Which of 11 single layers has an effective hole mass of 3.893 mₑ, within 0.060 mₑ? We calculate effective hole mass for one candidate at a time, at the PBEsol level with GPAW 26.7.0.

The table below lists the band gap of each candidate, known from earlier calculations.

```
candidate      band gap (eV)
In4Se3S                 1.74
YTa2BiS4O4              1.73
Hf2SnS6                 1.02
AlGaAu2Te2Se2           0.39
Mo2Te2SeS               1.28
Pt3SnS8                 1.27
Al3In3Te2Se4            1.55
B6SeC3S2                1.11
AlGaTl2Te2Se2           0.79
Ge2Bi2Te5               0.85
In2Si2Te5S              0.78
```

For single layers, earlier results show that a larger band gap mostly goes with a larger effective hole mass. This trend guides the choice of the next candidate. The calculation for YTa2BiS4O4 comes first and returns 0.396 mₑ. A larger band gap is needed, and In4Se3S (1.74 eV) is calculated next, returning 3.908 mₑ. Since this agrees with the target of 3.893 mₑ, the search ends with this crystal.